### The band gap of crystals that contain magnesium: a search for a given value

To identify which of 12 crystals that contain magnesium reaches a band gap of 6.5 eV within 0.1 eV, the band gap is calculated candidate by candidate with r2SCAN as implemented in GPAW.

As a starting point, the formation energy of each candidate, as determined in earlier calculations, is shown below.

| candidate | formation energy (eV/atom) |
|---|---|
| Mg2Co3Ni3C2 (P4mm) | -0.02 |
| Mg4Te2SeS (P3m1) | -1.27 |
| MgSiO3 (R3c) | -2.80 |
| MgCdO2 (Pm) | -1.95 |
| Mg2FeBr6 (Fm-3m) | -0.77 |
| MgGe2B2 (Pnnm) | 0.30 |
| SrMg2N2 (P-3m1) | -0.86 |
| MgPb2Se2S (P3m1) | -0.91 |
| MgCd7Se8 (P3m1) | -0.84 |
| MgCd2Se2S (P3m1) | -0.95 |
| MgZnTe2 (R-3m) | -0.57 |
| MgSc2C2 (P-6m2) | -0.01 |

For crystals that contain magnesium, it is known from earlier results that the band gap is mostly smaller where the formation energy is higher. This relation served as a guide in the search.

Calculation of MgCd7Se8 as the first candidate yields 1.2 eV.

The value is too low, and MgSiO3, having a lower formation energy of -2.80 eV/atom, is therefore examined. It gives 6.5 eV.

This crystal meets the target within the tolerance and is thus the one being looked for.